The task is to find, among 9 crystals of space group P4_2/mnm, one whose electronic permittivity equals 4.675 to within 0.100. Candidates are calculated one after another with r2SCAN, using the unnamed plane-wave code.

The following table gives the minimum direct gap for every candidate, taken from earlier calculations.

| candidate | minimum direct gap (eV) |
|---|---|
| MgF2 | 8.1 |
| ZrO2 | 4.1 |
| MgSe | 3.3 |
| MgTe | 3.1 |
| BeO | 8.1 |
| CdF2 | 3.6 |
| ZnSe | 2.0 |
| TiO2 | 2.2 |
| ZnF2 | 4.3 |

For crystals of space group P4_2/mnm, earlier work suggests a general tendency: where the minimum direct gap is larger, the electronic permittivity is mostly lower. The search makes use of this. The search starts with ZnF2, which gives 2.417. Since the value is too low, the next candidate should have a smaller minimum direct gap. ZnSe, with 2.0 eV, gives 6.028. A linear estimate from the last two results gives a minimum direct gap of about 2.9 eV. MgTe is nearest among those left. Its minimum direct gap is 3.1 eV, and it gives 4.745. With this value close to 4.675, the search has found its crystal after three runs.